**Finding the share of Br replaced by Cl that gives Sr2IBr3 (P-6m2) a target mean nearest-neighbour distance**

Target: a mean nearest-neighbour distance of 2.92 Å for Sr2IBr3 (P-6m2), within 0.01 Å. Setting varied: share of Br replaced by Cl. Each run is calculated with PET-OMAD-S in UPET. The workflow accepts 0, 33.3, 66.7 and 100 % as settings and no others.

A first calculation at 33.3 % gives 2.95 Å. The value is above the target, and the direction is not yet known. A second run is made at 66.7 %, giving 2.92 Å. This value is close enough to the target, and the search stops here.